For Bi2S3 (R-3m), the biaxial strain in the (0001) plane giving an in-plane stress of -1.4 GPa (within 0.1 GPa) is determined by a series of PET-MAD-S 1.6+D3(BJ) runs in UPET. No settings other than -1.5, -0.75, +0.75 and +1.5 % were considered in the runs.

A first run at -0.75 % gives -0.7 GPa.

It is known that more stretching needs more tensile stress. As the current value is too high, -1.5 % is run next and gives -1.4 GPa. The target of -1.4 GPa is met within the tolerance, and the search is stopped.